# Adjusting pressure to reach a chosen lattice parameter b in Al3Cu2Ir (Fmm2)

Goal: a lattice parameter b of 8.30 Å (within 0.01 Å) for Al3Cu2Ir (Fmm2), to be reached by adjusting the pressure. All runs used r2SCAN in VASP. Runs were possible only at 0, 1.5, 3 and 6 GPa.

A first calculation at 6 GPa gave 8.22 Å. Result too low. Because pressure usually shortens the lattice parameters, the search moved to 1.5 GPa, which returned 8.28 Å. From a straight line through the last two points, the target lay at about 0.0 GPa. At 0 GPa, the nearest available setting, the result was 8.30 Å. This result was close enough to the target of 8.30 Å, within the tolerance, and the search was finished.